The task is to find the share of Fe replaced by Ga at which the net spin moment per atom of Fe2O3 (R-3c) reaches 1.0 μB, within 0.1 μB. We answer this with PBE+U calculations in GPAW. Structure relaxation was done beforehand, using PBEsol. The settings we are able to run are 0, 25, 50 and 75 %, and no others.

Our starting point is 0 %, with a result of 2.0 μB.

The first run, at the outermost setting, gave a value that is too high. With that, the search can only move in one direction. Next comes 50 %, with a result of 1.0 μB.

This value is close enough to the target, and we stop after two runs.